# Finding the biaxial strain in the (110) plane that gives ZrHfPb2O6 (P4mm) the wanted volume per atom

At which biaxial strain in the (110) plane does the volume per atom of ZrHfPb2O6 (P4mm) come to 14.198 Å³, within 0.030 Å³? Calculations with PBEsol in VASP answer this. You may choose from -1.6, -0.8, 0, +0.8 and +1.6 %, and no other settings are possible.

Starting at +1.6 %, the result is 14.522 Å³. So far the result is too high, and it is known that stretching a crystal usually gives it more volume. The search therefore continues with +0.8 % and obtains 14.368 Å³. A straight line through the last two runs reaches the target at about -0.08 %. The nearest available setting is 0 %, which gives 14.214 Å³. That is close enough to 14.198 Å³ to lie within the tolerance, so the search stops after three runs.

The table below lists every run described above, in the order in which they were made.

| strain (%) | volume per atom (Å³) |
|---|---|
| 1.6 | 14.522 |
| 0.8 | 14.368 |
| 0 | 14.214 |